At which share of Au replaced by Ag does the transverse speed of sound of Au (fcc) reach 1.34 km/s? A deviation of 0.03 km/s is allowed. The runs use PBEsol in VASP 6.6.1. The settings at which a calculation may be performed are restricted to 0, 25, 50, 75 and 100 %.

The first result is 1.12 km/s. It comes from the run at 0 %.

The first run used a setting at one end of the range. Its result was too low. Only settings on one side remain. The next run uses 25 %. It gives 1.33 km/s. This is within the tolerance. The search ends here.